The question is which biaxial strain in the (100) plane gives B2AsN (P-4m2) a volume per atom of 9.29 Å³, within 0.02 Å³. It was answered by calculations with PBE+D3(BJ) in VASP. Calculations are available only at the following settings: -1, 0, +1 and +2 %.

The first run, at 0 %, gives 9.45 Å³. The value so far is too high. Since stretching a crystal usually gives it more volume, the next setting to try is -1 %, which gives 9.30 Å³. The search is finished: the result lies within the tolerance, reached in two runs.